This report tracks a search: we vary the biaxial strain in the (0001) plane for GeTe (R3m) until its volume per atom reaches 26.71 Å³ within 0.05 Å³, calculating with PBEsol in VASP 6.6.1. We restrict the search to -1.6, -0.8, 0, +0.8 and +1.6 %, since the setup allows runs at these settings only.

Our first run uses 0 % and returns 26.23 Å³.
The current value is too low, and stretching a crystal usually gives it more volume. The next run therefore uses +0.8 % and returns 26.46 Å³.
The last two runs define a straight line that meets the target at roughly +1.67 %. We take +1.6 %, the nearest available setting, and obtain 26.68 Å³.
This falls within the tolerance, which completes the search in three runs.